We searched for the share of Co replaced by Rh at which the lattice parameter c of Al2CoRu (P4/mmm) equals 5.9394 Å to within 0.0070 Å. All runs used AM05 as implemented in VASP 6.6.1. Only the settings 0, 33.3, 66.7 and 100 % can be computed.

The starting point was 33.3 %, which gave 5.8500 Å. The value was too low, but one run cannot show the direction. We therefore ran a second calculation at 100 % and obtained 5.9436 Å. This meets the tolerance. In total, the search required two runs.